TiSi3O8 (P3m1): finding the right share of Si replaced by Sn for a target mean nearest-neighbour distance

Task: tune the share of Si replaced by Sn until TiSi3O8 (P3m1) has a mean nearest-neighbour distance of 1.75 Å, within 0.01 Å. All runs are MACE-MPA-0 in MACE. The available settings are limited to 0, 33.3, 66.7 and 100 %, and the answer must be sought among these.

At 33.3 % the first run comes out at 1.66 Å. Too low so far. To see which direction helps, a second run at 0 %: 1.63 Å. Wrong direction. We switched to 100 % on the other side and got 1.88 Å. Target is somewhere between 33.3 % and 100 %. A run at 66.7 %, between the two, gives 1.75 Å. This falls within the tolerance of the target, and the search ends after four runs.

The table below collects the runs above, oldest first.

| share replaced (%) | mean nearest-neighbour distance (Å) |
|---|---|
| 33.3 | 1.66 |
| 0 | 1.63 |
| 100 | 1.88 |
| 66.7 | 1.75 |